We look for an electron affinity of 3.89 eV, within 0.08 eV, among 10 sheets that contain antimony. Each candidate gets its own HSE06 calculation in VASP. Structure relaxation was done separately, with PBE.

Earlier calculations give the band gap for each candidate. The values are listed below.

```
candidate	band gap (eV)
BiSb3Te4Se2	1.048
Bi3Sb3Se8S	1.139
BiSb5Te3Se6	1.228
Bi3SbTe3Se3	0.907
GeBiSbSe4	1.222
Bi2Sb2Te3SeS2	1.000
BiSbSeS2	1.172
SbAsN2	2.742
Bi3Sb3Se5S4	1.154
SbN	2.640
```

We rely on a trend seen in sheets that contain antimony. There, the electron affinity is mostly smaller when the band gap is larger. The trend applies only to sheets that contain antimony. The search begins with Bi3SbTe3Se3. The result is 4.79 eV. The result is above the target, so we pick a crystal with a larger band gap. This is BiSb5Te3Se6, with 1.228 eV. It yields 4.71 eV. Since the result is too high, the next choice is SbN, with a larger band gap of 2.640 eV. The calculation gives 2.82 eV. The search ends without a match. The results so far and the search rule place the wanted band gap between 1.228 eV and 2.640 eV. None of the untried candidates falls in that range. The closest result was 4.71 eV, for BiSb5Te3Se6.